Aim: to find which of 9 crystals with the Heusler structure that contain silver has a formation energy of -0.4073 eV/atom, within 0.0200 eV/atom. The formation energy is calculated with PBEsol in Quantum ESPRESSO, one candidate at a time.

For each candidate, the volume per atom is already available from previous calculations, as follows.

```
candidate	volume per atom (Å³)
Zn2CdAg	16.0
NaAg2Sb	20.0
CuAgPd2	14.4
CuAgPt2	14.6
TaAgRu2	15.1
Y2TlAg	24.7
TiAgPd2	15.3
MgScAg2	18.4
MgZn2Ag	15.7
```

Within crystals with the Heusler structure that contain silver, the volume per atom and the formation energy have so far tended to move in opposite directions, those with a larger volume per atom mostly having a lower formation energy. This informs the selection. The calculation of MgScAg2, as first candidate, yields -0.3083 eV/atom. Above target. Next: NaAg2Sb, larger volume per atom (20.0 Å³). Result: -0.0972 eV/atom. The outcome for NaAg2Sb runs counter to the expected tendency. Clearly more than the volume per atom matters here. The search is continued. Since the value lies above the target, Y2TlAg is chosen for its larger volume per atom of 24.7 Å³. Its result is -0.4208 eV/atom. This crystal meets the target of -0.4073 eV/atom, which concludes the search after three runs.